This section finds the thickness of a film with (11-20) faces at which the electron affinity of LiCuBrCl (P3m1) comes to 2.0 eV, within 0.1 eV, using calculations with WC in GPAW. The calculations start from structures that had already been relaxed with PBEsol. Calculations are available only at 3.9, 5.8, 7.8 and 9.7 Å.

A first run at 9.7 Å yields 2.7 eV. At the first setting, which lies at the edge of the range, the value was too high. The search continues on the only side left, with 7.8 Å, and the result is 2.5 eV.

The value came closer but not close enough, so the search continues further, at 5.8 Å. It gives 2.3 eV. The last step went the right way but not far enough, so the next run is at 3.9 Å, further on. It gives 2.0 eV. Since the value is now within the tolerance, no further runs are needed. The search took four runs in all.